This section seeks the biaxial strain in the (100) plane for which NaHO (Cmcm) attains a density of 2.086 g/cm³, allowing a deviation of 0.006 g/cm³. The density is calculated with PBE using VASP. Runs were possible at -3.6, -2.4, -1.2 and 0 % only, and the discussion below is confined to these settings.

The search begins at 0 %, where the result is 1.971 g/cm³. At -2.4 %, the calculation gives 2.047 g/cm³. This setting was selected because the preceding value was too low and because stretching a crystal usually lowers its density. A straight line through the last two results reaches the target at about -3.6 %. The nearest available setting is -3.6 %, which gives 2.086 g/cm³. This lies within the tolerance, and the search therefore ends after three runs.